## Setting the band gap of Ga3AlN4 (P3m1) through the biaxial strain in the (0001) plane

At which biaxial strain in the (0001) plane does the band gap of Ga3AlN4 (P3m1) come to 3.870 eV, within 0.005 eV? I answered this with calculations using HSE06@PBE in GPAW. Before these calculations, I relaxed all structures with LDA. Only -0.5, 0, +0.5 and +1 % can be used as settings.

At 0 %, the first calculation yields 3.841 eV. This is below the target, and a single run does not show which way to go, so I made a second run at +1 %. It gives 3.763 eV.

Drawing a straight line through the two most recent results puts the target at roughly -0.37 %. The nearest setting I can use is -0.5 %. It gives 3.872 eV. The value is within the tolerance, so the search was complete after three runs.